Finding the share of Ge replaced by Si that sets the lattice parameter c of Ge2Sn3 (Cm)

The task is to find the share of Ge replaced by Si at which Ge2Sn3 (Cm) has a lattice parameter c of 17.8076 Å, within 0.0100 Å. Each trial is an r2SCAN calculation in VASP. It should be borne in mind that the computations are limited to 0, 25, 50, 87.5 and 100 %.

At 25 % the calculation gives 18.0412 Å. Since the result is too high and its trend is not yet known, a second calculation is carried out at 87.5 %, giving 17.8406 Å. The straight line through the last pair of points crosses the target at about 98 %, so the next run is at 100 %, the nearest setting. It yields 17.8124 Å. This is within the tolerance, so the search stops here.

Collecting the runs together in the order in which they were made gives the following table.

| share replaced (%) | c (Å) |
|---|---|
| 25 | 18.0412 |
| 87.5 | 17.8406 |
| 100 | 17.8124 |